### Selecting from crystals of space group Cmmm a crystal of given maximum zone-centre phonon frequency without LO shift

We seek, among 11 crystals of space group Cmmm, a crystal with a maximum zone-centre phonon frequency without LO shift of 217.23 cm⁻¹ to within 20.00 cm⁻¹. Each candidate is calculated in turn with PET-OMAD-S, using UPET.

The candidates are listed below together with their mean atomic mass, which is known already.

| candidate | mean atomic mass (u) |
|---|---|
| Ti4Al3Si | 37.56 |
| Ag2PbPBr | 106.76 |
| TaW3 | 183.12 |
| TaWSi2Ge2 | 94.37 |
| ReW2O9 | 58.16 |
| HfSiSe4 | 87.08 |
| TiNb5N6 | 49.70 |
| TaMo3C4 | 64.61 |
| Al3Rh2Ir | 79.83 |
| V4C3O | 31.98 |
| Ta4Si3Ge | 110.09 |

Earlier results for crystals of space group Cmmm show that those with a higher mean atomic mass mostly have a lower maximum zone-centre phonon frequency without LO shift. This guides the choice among the candidates.

1. We begin with Ti4Al3Si, for which the calculation gives 337.48 cm⁻¹.
2. Since the result exceeds the target, we turn to a higher mean atomic mass and take ReW2O9, with 58.16 u, which gives 929.76 cm⁻¹.
3. The result for ReW2O9 has moved away from the target, against the rule of thumb, so the mean atomic mass cannot be all that counts. The search nevertheless goes on. To bring the result down, a crystal with a higher mean atomic mass is chosen, namely Ta4Si3Ge at 110.09 u, and it yields 390.89 cm⁻¹.
4. The value is above the target, and the next candidate is therefore TaW3, whose mean atomic mass of 183.12 u is higher. Its result is 204.10 cm⁻¹.

The value lies within the tolerance, so this is the crystal the search was meant to find.